Using G0W0@r2SCAN in VASP 6.6.1, we looked for the biaxial strain in its plane at which the minimum direct gap of Sn4TeSe3 (single layer) equals 2.18 eV to within 0.01 eV. These calculations start from structures that had already been relaxed with HSE06. Only the settings 0, +0.75, +1.5 and +2.25 % are available for runs, so the search is limited to these.

Starting from +2.25 %, the result is 2.32 eV.

Since the extreme setting we began with gave a value that was too high, the search could only proceed in one direction. Running +0.75 % next gave 2.18 eV.

That is close enough to the target of 2.18 eV, and no further runs are needed.